# The strain along [010] under uniaxial stress at which TiSi2O6 (C2) reaches a given volume per atom

At what strain along [010] under uniaxial stress does the volume per atom of TiSi2O6 (C2) come to 14.62 Å³, within 0.03 Å³? This is answered by calculations with rigid-ion Morse, carried out in LAMMPS. The settings covered by the runs are -2, -1, 0, +1 and +2 %. No other settings can be checked with this data.

The first run, at +1 %, gives 14.49 Å³. So far the value is too low. It is known that stretching a crystal usually gives it more volume. This points to +2 % as the next setting, and the run there gives 14.63 Å³. That lies close enough to the target of 14.62 Å³, so no further runs are needed.